Density of Mg2Sn (Fm-3m) as a function of pressure

Runs in the unnamed code with PBE are used to find the pressure at which the density of Mg2Sn (Fm-3m) comes to 5.04 g/cm³, to within 0.08 g/cm³. No setting other than -2, -1, 0, 0.9, 4.5, 9, 15, 22.5 and 30 GPa can be run.

First run at 0 GPa: the result is 3.51 g/cm³.

So far the result is too low. It is known that pressure raises the density. The search therefore moves to 15 GPa, which gives 4.41 g/cm³.

A straight line through the two latest points meets the target at roughly 25.50 GPa. Next is 22.5 GPa, the nearest available, giving 4.72 g/cm³.

A straight line through the last two runs reaches the target at about 30.24 GPa. The nearest available setting, 30 GPa, gives 5.00 g/cm³.

This is close enough, and the search ends.